12 crystals of three elements. Looking for a mean nearest-neighbour distance of 1.9692 Å (within 0.0300 Å). One calculation per candidate, PBEsol in GPAW 26.7.0. Known mean atomic mass for each candidate:

| candidate | mean atomic mass (u) |
|---|---|
| Cd2PbTe3 (Imm2) | 135.80 |
| Si2GeC3 (Cm) | 27.47 |
| Co3Au3Sn2 (Amm2) | 125.64 |
| NiAuSn2 (P3m1) | 123.27 |
| Zr2TiN3 (P2_1/m) | 45.39 |
| Al6Cu2Pt (P-3m1) | 53.78 |
| HfNbN2 (P6_3/mmc) | 74.85 |
| MnAg2Si (Heusler) | 74.69 |
| SiGe4Sn (I-4m2) | 72.89 |
| Zn3Te2Se (C222) | 88.39 |
| CrReS4 (P2/m) | 61.07 |
| BaPd2P2 (I4/mmm) | 82.42 |

Earlier results on crystals of three elements: mean atomic mass and mean nearest-neighbour distance mostly rise together. A higher mean atomic mass usually means a larger mean nearest-neighbour distance. This guides which candidate to try.

Started with CrReS4. Got 2.2621 Å.

Over target, so lower mean atomic mass next. Candidate Si2GeC3, mean atomic mass 27.47 u. Result: 1.7347 Å.

Linear estimate: mean atomic mass near 42.41 u. Nearest remaining candidate is Zr2TiN3, at 45.39 u. Got 2.1822 Å.

Search stopped. The results so far and the search rule say the wanted crystal should have a mean atomic mass between 27.47 u and 45.39 u. No untried candidate falls in that range. Closest result: Zr2TiN3, with 2.1822 Å.